### Screening crystals of space group P4/mmm that contain sulfur for a target elastic constant C33

The question addressed is which of 8 crystals of space group P4/mmm that contain sulfur reaches an elastic constant C33 of 50.9 GPa, within 2.0 GPa. The elastic constant C33 is obtained candidate by candidate from PBEsol calculations in the unnamed code. The candidates and their formation energy, as known from earlier calculations, are given in the table below.

| candidate | formation energy (eV/atom) |
|---|---|
| Cd2SeS | -0.503 |
| CdPbSeS | -0.444 |
| CaPb3Se2S2 | -0.927 |
| Sr6SiSN2 | -0.813 |
| CaGe3Se2S2 | -0.683 |
| ZnPbSeS | -0.296 |
| Ba2FeHgS4 | -1.158 |
| Sn2Pb2TeSe2S | -0.428 |

Since earlier results for crystals of space group P4/mmm that contain sulfur show a higher elastic constant C33 mostly where the formation energy is higher, the candidates are chosen with this in view.

Sr6SiSN2 is calculated first. Its elastic constant C33 is 109.0 GPa. This is too high, so a crystal with a lower formation energy is taken next. The choice is Ba2FeHgS4, with a formation energy of -1.158 eV/atom, and it gives 52.2 GPa. For Ba2FeHgS4 the result is 52.2 GPa, sufficiently close to 50.9 GPa, and the search concludes after two runs.